# The pressure at which SiAsCl (Ima2) reaches the wanted band gap

I looked for the pressure at which SiAsCl (Ima2) has a band gap of 0.948 eV, within 0.010 eV. The runs used PBE+D3(BJ) in ABINIT. We can only run it at 0, 0.5, 1 and 1.5 GPa.

The starting point was 1 GPa, which gave 0.860 eV.

The value was too low. With one point I didn't know the direction, so I tried 0.5 GPa. That gave 0.943 eV.

This lies within the tolerance of the target. The search took two runs.